Finding the biaxial strain in the (0001) plane at which ZrVN2 (P-3m1) reaches a target volume per atom

Calculations with SevenNet-l3i5 in SevenNet are used to locate the biaxial strain in the (0001) plane at which ZrVN2 (P-3m1) has a volume per atom of 10.80 Å³, within 0.03 Å³. Calculations are available only at -4.5, -3, -1.5 and 0 %.

Beginning at -4.5 %, the calculation returns 10.18 Å³. So far the value is too low. It is known that stretching a crystal usually gives it more volume. The next run accordingly used -3 % and obtained 10.39 Å³. A straight line through the previous two results crosses the target at about -0.1 %. Taking the nearest available setting, 0 %, yields 10.82 Å³. This lies within the tolerance, and the search ends after three runs.